## Setting the density of Li2SnPb (P4/mmm) by strain along [110] under uniaxial stress

The aim here is to find the strain along [110] under uniaxial stress at which Li2SnPb (P4/mmm) has a density of 6.42 g/cm³, give or take 0.01 g/cm³. Each run uses MACE-MPA-0 in MACE. Runs can be done only at -3, -1.5, 0, +1.5 and +3 %, and at no other settings.

At 0 %, the first result is 6.46 g/cm³.

+3 % comes next, because the value is too high and stretching a crystal usually lowers its density. This run gives 6.42 g/cm³.

That falls within tolerance, which finishes the search in two runs.